This search covers 9 crystals that contain selenium. The target is a bulk modulus of 64 GPa, within 1 GPa, calculated with Stillinger-Weber in LAMMPS 22 Jul 2025 for one candidate at a time.

The table below lists the mean nearest-neighbour distance for each candidate, taken from earlier calculations.

\begin{tabular}{lr}
\hline
candidate & mean nearest-neighbour distance (Å) \\
\hline
Cd12TeSeS10 (P1) & 2.54 \\
Zn8TeSe2S5 (Pm) & 2.39 \\
Cd2Hg2TeSe3 (Pm) & 2.65 \\
Zn4Te3Se (Pmm2) & 2.55 \\
ZnCd3SeS3 (R3m) & 2.46 \\
Zn5CdSe2S4 (P3m1) & 2.38 \\
Hg6Se5S (R3) & 2.59 \\
ZnCd5Se4S2 (P3m1) & 2.53 \\
Cd2HgSeS2 (Imm2) & 2.55 \\
\hline
\end{tabular}

Among crystals that contain selenium, a larger mean nearest-neighbour distance has in earlier results mostly gone with a lower bulk modulus. The search makes use of this.

1. First, Cd2HgSeS2 is calculated, giving 59 GPa.
2. The value lies below the target. The next candidate has a smaller mean nearest-neighbour distance: ZnCd5Se4S2, at 2.53 Å, which gives 58 GPa.
3. The result for ZnCd5Se4S2 does not follow the rule of thumb and lies further from the target. Factors other than the mean nearest-neighbour distance must matter, so the search is continued. As the value is below the target, ZnCd3SeS3 is tried next, having a smaller mean nearest-neighbour distance (2.46 Å). It yields 65 GPa.

This crystal is the one sought, and the search ends here.